A search over biaxial strain in the (0001) plane for a chosen volume per atom of GaBAsP (P3m1)

For GaBAsP (P3m1), the question was at which biaxial strain in the (0001) plane its volume per atom would equal 15.79 Å³, to within 0.03 Å³. Runs with LDA in GPAW 26.7.0 were made to answer it. Runs were possible at -2.4, -1.6, -0.8 and 0 % and at no intermediate or further settings.

The search began at 0 %, which gave 16.43 Å³. Because stretching a crystal usually gives it more volume, and the value obtained so far was too high, the appropriate next setting was -0.8 %. It gave 16.22 Å³. A linear estimate from the last two runs put the target at about -2.44 %, so the next run was made at the nearest available setting, -2.4 %. It gave 15.81 Å³. That value was close enough to 15.79 Å³, and no further runs were made. In total the search took three runs.